Using VASP with AM05, candidates from 12 crystals that contain lead are calculated one by one until the mean nearest-neighbour distance matches 3.0570 Å within 0.0400 Å.

Below, the known mean atomic mass of each candidate is listed:

| candidate | structure | mean atomic mass (u) |
|---|---|---|
| SnPbTe2 | R-3m | 145.28 |
| Pd3Pb2Se2 | R-3m | 127.37 |
| Pb3Te2S | I4/mmm | 151.48 |
| BaPbO2 | R-3m | 94.13 |
| FeRu2Pb | Heusler | 116.30 |
| Si2Ge2PbC | P3m1 | 70.11 |
| InPb2SbO6 | P4/mmm | 74.70 |
| Li4ZrPbO6 | C2 | 35.18 |
| GePb | zinc blende | 139.91 |
| InPbI3 | Cmcm | 140.54 |
| TiSnPb2S6 | Amm2 | 77.33 |
| InPbSe2 | P4/mmm | 119.99 |

In earlier results for crystals that contain lead, crystals with a higher mean atomic mass mostly show a larger mean nearest-neighbour distance. That is the rule used here to select candidates.

The first candidate is InPbSe2, with a mean nearest-neighbour distance of 2.9945 Å. The result is too low, so the search moves to a higher mean atomic mass. For Pd3Pb2Se2, with 127.37 u, the value is 2.5954 Å. Against the rule of thumb, Pd3Pb2Se2 takes the result further from the target. Clearly mean atomic mass is not the only factor, and the search continues. With the value below the target, Pb3Te2S is chosen for its higher mean atomic mass of 151.48 u. It yields 3.0419 Å. The search among the candidates therefore ends with this crystal, whose result lies within the tolerance.